### Finding the biaxial strain in the (100) plane that gives KZrCuS3 (Cmcm) a chosen minimum direct gap

Which biaxial strain in the (100) plane gives KZrCuS3 (Cmcm) a minimum direct gap of 0.60 eV within 0.01 eV? Runs with PBE in VASP answer this. Calculations can be run at -1, 0, +1 and +2 % and at no other settings.

The first run, at 0 %, gives 0.64 eV. Too high, direction unknown from one run. Second run at +2 % gives 0.53 eV. By a straight line through the last two runs, the target lies at about +0.7 %. Run at +1 %, the nearest available: 0.58 eV. No setting meets the target of 0.60 eV. The neighbouring settings 0 % and +1 % bracket it, but neither is within tolerance. Closest is +1 % with 0.58 eV. A linear interpolation reaches the target at about +0.7 %.

The table lists every run in the order performed.

| strain (%) | minimum direct gap (eV) |
|---|---|
| 0 | 0.64 |
| 2 | 0.53 |
| 1 | 0.58 |